**Screening of crystals of space group P3m1 that contain selenium for a chosen minimum direct gap**

Which of 9 crystals of space group P3m1 that contain selenium comes to a minimum direct gap of 0.46 eV, within 0.03 eV? Calculations with PBE+D2 in Quantum ESPRESSO, made one candidate at a time, answer this. Before these calculations, I relaxed the crystal structures with PBE+D3(BJ). For all candidates the mean atomic mass is known beforehand, as shown here.

```
candidate,mean atomic mass (u)
In8Te3Se3S2,100
GaIn3Se3S,85
Ga3InSe4,80
Mo2TeSe3,93
In4Se3S,91
Mo2Te2SeS,93
Ga4Se3S,68
Al4Se3S,47
GaInSe2,86
```

The choice was guided by earlier results for crystals of space group P3m1 that contain selenium, in which a higher mean atomic mass mostly came with a smaller minimum direct gap.

1. I began with Mo2Te2SeS, which gave 0.37 eV.
2. This is too low, so I turned to a crystal with a lower mean atomic mass: In4Se3S, whose mean atomic mass is 91 u. It gave 0.38 eV.
3. The value was too low. GaInSe2 has a lower mean atomic mass (86 u) and gave 0.45 eV.

That places the crystal within the tolerance, and the search among the candidates ended there.